We want to find the biaxial strain in the (10-10) plane at which Ta2Nb2CrN5 (P-6m2) has a density of 10.74 g/cm³, give or take 0.03 g/cm³. To get there, we run PBEsol in VASP 6.6.1. Keep in mind that the choices are -1.2, 0, +1.2 and +2.4 %. We can't do a run at any other setting.

At +2.4 %, the result is 10.56 g/cm³. So far the result is too low. The physics helps here: stretching a crystal usually lowers its density. Following that, we pick +1.2 %, which comes out at 10.74 g/cm³. That's within the tolerance of the target, so we can stop here.